### A wanted density for Au (P6_3/mmc) by adjusting the strain along [0001] under uniaxial stress

At which strain along [0001] under uniaxial stress does the density of Au (P6_3/mmc) reach 19.23 g/cm³, within 0.01 g/cm³? Runs with EAM in LAMMPS 22 Jul 2025 answer this. Runs are restricted to -1.5, -0.75, 0, +0.75 and +1.5 %, and the search is confined to these settings.

The first run, at 0 %, gives 19.27 g/cm³. It is known that stretching a crystal usually lowers its density. Because the current value is too high, the next run used +0.75 % and obtained 19.23 g/cm³. That result is within the tolerance, and the search stops after two runs.